This part looks for a crystal among 13 crystals of space group Cm whose volume per atom is 20.0 Å³, with a tolerance of 0.7 Å³. Candidates are calculated one after the other with PBEsol, using VASP 6.6.1. Before the search starts, the mean atomic mass of each candidate is known. The values are given below.

| candidate | mean atomic mass (u) |
|---|---|
| AlGa4BN6 | 33 |
| Ga4In2Sb3N3 | 76 |
| Mg2GeSe2O2 | 44 |
| Ga2In2SbAs3 | 89 |
| VZn2AsO7 | 34 |
| TiNbMo2N4 | 49 |
| TaNbCN | 75 |
| Zr2WMoN4 | 65 |
| In8AsP7 | 76 |
| Al7InSb4As2P2 | 63 |
| Al5GaAs6 | 55 |
| InSbTe2Se | 114 |
| B6PN5 | 14 |

For crystals of space group Cm, previous calculations suggest that a higher mean atomic mass usually goes together with a larger volume per atom. The search made use of this trend. VZn2AsO7 is calculated first, with a result of 12.0 Å³. This is too low, so the next candidate has a higher mean atomic mass: Zr2WMoN4, with 65 u. It gives 10.9 Å³. Here the rule of thumb fails, because the result for Zr2WMoN4 moved away from the target. The mean atomic mass alone does not decide the outcome, so the search continues. Since the result is below the target, a crystal with a higher mean atomic mass is chosen next. This is Ga2In2SbAs3, whose mean atomic mass is 89 u, and it gives 26.8 Å³. Since the result is above the target, a crystal with a lower mean atomic mass is chosen next. This is TaNbCN, whose mean atomic mass is 75 u, and it gives 10.7 Å³. The value is too low. The next choice is therefore Ga4In2Sb3N3, which has a higher mean atomic mass of 76 u, and its result is 19.7 Å³. The result is within the tolerance, which means this crystal is the answer, found after five runs.